For CuCSN (R3m), the biaxial strain in the (10-10) plane is sought at which a minimum direct gap of 4.15 eV is obtained, with a tolerance of 0.02 eV. All runs were carried out with GLLB-SC in GPAW 26.7.0. Prior to these calculations, all structures had been relaxed with HSE06. The set of settings for which runs are possible is limited to -3, -2, -1 and 0 %.

Starting at 0 %, the calculation yields 4.24 eV.

A value that was too high was obtained at the extreme setting used first, so that only one side of the range was left to be searched. The calculation with -1 % gave 4.15 eV.

The target of 4.15 eV is met at -1 %, where 4.15 eV is obtained.